# Effect of share of Ni replaced by Co on the formation energy of FeNi6Pt (Fm-3m)

Calculations with PET-OMat-S in UPET were run to find the share of Ni replaced by Co that brings the formation energy of FeNi6Pt (Fm-3m) to -0.0279 eV/atom, within 0.0030 eV/atom. Only the following settings are available for the runs: 0, 16.7, 50, 83.3 and 100 %.

The first run, at 50 %, gives -0.0435 eV/atom. With the value below the target and only one run so far, a second run at 0 % is needed. It yields -0.0663 eV/atom. Drawing a straight line through the last two results puts the target near 84 %, so the next run is at 83.3 %. It gives -0.0269 eV/atom. That is close enough to -0.0279 eV/atom, so the search stops after three runs.